We calculate the Debye temperature of 11 crystals that contain thallium one by one with PET-OMAD-S in UPET 0.3.1 until one reaches 126.1 K within 5.0 K. Earlier calculations give the volume per atom of each candidate, as the following table lists.

```
candidate            volume per atom (Å³)
MgTl (CsCl type)                     23.5
Ga3InTl4Se8 (P-42m)                  25.8
TlPd3 (I4/mmm)                       16.1
LuTlSe2 (R-3m)                       26.7
Tl3SbSe3 (R3m)                       28.8
SrTl (CsCl type)                     32.7
HfTlIrRu (F-43m)                     16.8
Ca3Tl2Cd (P-3m1)                     27.4
CaTl (CsCl type)                     28.0
Ga2Tl2Te3Se (Cmmm)                   28.5
TlBiTe2 (R-3m)                       33.6
```

Earlier results for crystals that contain thallium show that those with a larger volume per atom mostly have a lower Debye temperature. This guides the choice of candidates.

We begin with MgTl, which gives 133.4 K.

Since the result is too high, the next candidate has a larger volume per atom. We choose Ga3InTl4Se8 (25.8 Å³) and obtain 159.3 K.

The rule of thumb fails for Ga3InTl4Se8, whose result moves away from the target. Other factors besides the volume per atom play a part. We continue with Ga2Tl2Te3Se, whose volume per atom is larger at 28.5 Å³, because the last result is too high. This yields 149.6 K.

We continue with SrTl, whose volume per atom is larger at 32.7 Å³, because the last result is too high. This yields 126.8 K.

The result matches the target within the tolerance, which identifies this crystal as the one sought.